This section seeks the biaxial strain in the (001) plane at which ScAl3 (Cu3Au type) attains a density of 2.95 g/cm³, to within 0.01 g/cm³, using PET-OMat-S as implemented in UPET 0.3.1. Calculations are available only at -1.5, -0.75, 0, +0.75 and +1.5 %, so the answer can be given only in terms of these settings.

Starting at −0.75 %, the first run returns 3.06 g/cm³. The value obtained so far is too high, and since stretching a crystal usually lowers its density, the next run was placed at 0 %, which gave 3.02 g/cm³. A linear estimate based on the last two runs puts the target near +1.31 %. Since the closest setting available is +1.5 %, the run is made there, with a result of 2.95 g/cm³. This falls within the tolerance around the target of 2.95 g/cm³, so the search closes after three runs.